Which of the crystals that contain aluminium has the wanted effective electron mass

Calculations in VASP with r2SCAN give the effective electron mass of one candidate at a time. The search covers 11 crystals that contain aluminium. The target is 0.365 mₑ, within 0.020 mₑ.

We start from earlier calculations. They give the following band gap for the candidates.

| candidate | band gap (eV) |
|---|---|
| Y2Sc4AlIn3N10 (C2) | 1.643 |
| CaZrAl2O6 (R32) | 4.193 |
| AlGa2AsP2 (P3m1) | 1.616 |
| ScAl3Ga2N6 (C2/m) | 3.424 |
| Zn2AlGa3O8 (R-3m) | 3.517 |
| AlGaO3 (I4/mcm) | 1.058 |
| ScAl2B5As8 (Cm) | 0.401 |
| Al2GaInO6 (R3) | 3.958 |
| Sc2Al2In3N7 (R3m) | 2.154 |
| Al3GaSb2As2 (Cmm2) | 0.752 |
| AlInAs2 (R3m) | 1.062 |

Among crystals that contain aluminium, a larger band gap mostly goes with a larger effective electron mass. Earlier results show this. We use it to pick the next candidate.

Candidate one is AlInAs2. Its calculated effective electron mass is 0.076 mₑ. Too low. We move to a larger band gap and pick Sc2Al2In3N7 (2.154 eV). The result is 0.584 mₑ. Draw a straight line through the last two results. It reaches the target near a band gap of 1.683 eV. The closest remaining candidate is Y2Sc4AlIn3N10 (1.643 eV), which gives 0.611 mₑ. Y2Sc4AlIn3N10 did not follow the trend. Its result lies further from the target. Clearly band gap is only part of the picture. The search goes on. To lower the result, the next crystal has a smaller band gap: AlGa2AsP2, at 1.616 eV. Its calculation gives 0.362 mₑ. The result matches 0.365 mₑ within the tolerance. The search among the crystals stops here.